Tuning the volume per atom of Au (fcc) by share of Au replaced by Ag

The question is at which share of Au replaced by Ag the volume per atom of Au (fcc) reaches 16.622 Å³, within 0.020 Å³. It is answered by calculations with PBEsol in VASP. At settings other than 0, 25, 50, 75 and 100 %, no runs could be done.

Starting at 50 %, one obtains 16.741 Å³. The result exceeds the target, and one run alone does not show which way the setting should change. A second run at 100 % gives 16.621 Å³. This result is close enough to the target of 16.622 Å³, so the search stops here, after two runs in total. Interpolation between the runs places a value of exactly 16.622 Å³ at about 99.6 %.